**Which pressure gives Ti (P6/mmm) the density we want**

Goal: find the pressure at which the density of Ti (P6/mmm) is 4.96 g/cm³, give or take 0.02 g/cm³. The calculations are done with r2SCAN in the unnamed plane-wave code. Only a fixed set of settings is available for runs, namely 0, 4, 8 and 12 GPa.

We start at 4 GPa and get 4.82 g/cm³.

We know that pressure raises the density. With the current value too low, that points toward 8 GPa, which comes out at 4.96 g/cm³.

The target of 4.96 g/cm³ is met within the tolerance, and the search ends here.